To identify which of 14 crystals that contain oxygen had a minimum direct gap of 5.4 eV within 0.2 eV, the candidates were calculated individually with PBEsol+D3 in SIESTA. Values of the volume per atom for each candidate were available from earlier calculations and are listed in the following table.

| candidate | structure | volume per atom (Å³) |
|---|---|---|
| ZnIn2SnO6 | R3 | 12.107 |
| Al2O3 | R-3 | 8.934 |
| BSbO4 | P6_422 | 14.556 |
| LaAuO2 | R-3m | 18.873 |
| SrCaO4 | I422 | 12.316 |
| BiIO | Pnma | 24.370 |
| CsLiSO4 | P6_3 | 16.083 |
| Sr2Sb2S3O2 | C2/m | 20.863 |
| Mg5ZnO6 | C2/m | 9.347 |
| MgGaInO4 | R3m | 11.756 |
| Ba2Zn3As2O2 | I4/mmm | 18.195 |
| Zn2CdO3 | Cmc2_1 | 12.958 |
| SiO2 | rutile | 7.837 |
| Mg3H4O5 | P-3m1 | 7.919 |

Earlier results for crystals that contain oxygen showed that those with a larger volume per atom mostly had a smaller minimum direct gap, and this guided the choice of candidates.

For MgGaInO4, the first candidate, the calculated minimum direct gap was 2.1 eV.

The value lay below the target, so the search moved to a smaller volume per atom. For SiO2, with 7.837 Å³, the calculation gave 5.3 eV.

The crystal was therefore the one sought, and the search concluded.